Adjusting the biaxial strain in the (10-10) plane to bring TaN (P-62m) to a target volume per atom

Search for the biaxial strain in the (10-10) plane that brings the volume per atom of TaN (P-62m) to 11.42 Å³, within 0.02 Å³, using PBE calculations in VASP. Calculations are limited to the settings -1.5, -0.75, 0, +0.75 and +1.5 %.

First run at +1.5 %: 11.78 Å³. As the value is too high and stretching a crystal usually gives it more volume, the search moves to +0.75 %. This gives 11.66 Å³. A straight line through the last two runs reaches the target at about -0.75 %. Nearest available setting is -0.75 %, which gives 11.43 Å³. Inside the tolerance, so search finished. Total: three runs.